For HfSiO4 (Cmmm), the aim is a minimum direct gap of 1.589 eV within 0.009 eV. The biaxial strain in the (001) plane is varied, and each setting is calculated with LDA in FLEUR MaX-R8.1. Before these calculations, all structures were relaxed with PBE. We were able to run the calculations at -1.2, 0, +1.2 and +2.4 %, and at no other settings.

A first calculation at 0 % gives a value of 1.651 eV. The first value is too high. A run at +2.4 % is needed to establish the direction, and it gives 1.542 eV. Based on a linear estimate through the last two runs, the target should lie at about +1.4 %. At +1.2 %, the nearest available setting, the result is 1.587 eV. The result is close enough to the target of 1.589 eV, and the search stops after three runs.